Finding a crystal with a chosen maximum zone-centre phonon frequency without LO shift among crystals of space group C2/m

Aim: a crystal among 13 crystals of space group C2/m with a maximum zone-centre phonon frequency without LO shift of 498.5 cm⁻¹, within 20.0 cm⁻¹. Method: PET-OMat-S in UPET, one candidate at a time.

From earlier calculations I already have the mean nearest-neighbour distance for every candidate:

```
candidate	mean nearest-neighbour distance (Å)
Sc4In3N7	2.258
CoAgAu2	2.732
NiIr7	2.700
VReSi4	2.545
Au3Pd2	2.839
Si3Ge2	2.391
CaZrAl8	2.748
FeCo2Pd2	2.499
Sn6Te3Se2S	3.032
Si3Ge	2.376
Zr5SnN6	2.260
Ti2Ta3C5	2.194
Zr4TiN5	2.235
```

Earlier results for crystals of space group C2/m show that those with a larger mean nearest-neighbour distance mostly have a lower maximum zone-centre phonon frequency without LO shift. I use this to guide the choice of the next candidate. I begin with Ti2Ta3C5 and obtain a maximum zone-centre phonon frequency without LO shift of 661.8 cm⁻¹. The last value is too high. I continue with Si3Ge2, whose mean nearest-neighbour distance of 2.391 Å is larger, and get 488.6 cm⁻¹. With this crystal the target is met, and I end the search after two runs.